Calculations with BLYP in SIESTA are used to determine the thickness of a hydrogen-capped film with (10-10) faces at which SiGe2Sn (P6_3mc) has an ionisation energy of 4.12 eV, within 0.02 eV. Structural relaxation preceded the calculations and was carried out with PBEsol. Calculations are available only at 3.6, 7.1, 10.7 and 14.3 Å, so the question can be answered only for these settings.

A first calculation is made at 7.1 Å and gives 4.26 eV. The value is too high. Since one run alone does not indicate the direction, a second calculation follows at 10.7 Å, yielding 4.13 eV. With this value inside the tolerance, no further runs are needed.